Which of 8 crystals of three elements has a formation energy of −2.428 eV/atom, within 0.100 eV/atom? The formation energy was calculated for one candidate at a time with AM05 in SIESTA 5.4.2.

For each candidate, the mean nearest-neighbour distance has already been calculated. These values are collected below.

```
candidate  structure  mean nearest-neighbour distance (Å)
AlGaO3           R3c                                1.894
Zn3Sn2O5        Imm2                                1.996
Ti3GeO8          R3m                                1.780
Zn3CdAu4        R-3m                                2.776
Hf3GeO8          R3m                                1.853
Si3GeO8          R3m                                1.629
Cs3KAu4        Im-3m                                3.601
CuAsSe2        I-42d                                2.488
```

Among crystals of three elements, a larger mean nearest-neighbour distance has in earlier results mostly gone together with a higher formation energy, and the search makes use of this.

1. Starting with CuAsSe2, the result is 0.075 eV/atom.
2. As the result exceeds the target, the search moves to a smaller mean nearest-neighbour distance. The next candidate, Si3GeO8 (1.629 Å), yields −2.335 eV/atom.

The search ends with Si3GeO8, whose value of −2.335 eV/atom meets the target. In total, two runs were needed.